For Ti (P6/mmm), the strain along [1-100] under uniaxial stress is varied until the Fermi velocity is 2.463 ×10⁵ m/s within 0.002 ×10⁵ m/s. All runs use LDA in VASP 6.6.1. The settings open to calculation are -1, -0.5, 0, +0.5 and +1 %, and no others.

At 0 % the result is 2.452 ×10⁵ m/s.

Too low. With one run the direction is unknown, so a second run is made at −0.5 %: 2.462 ×10⁵ m/s.

This is within the tolerance. The search is complete after two runs.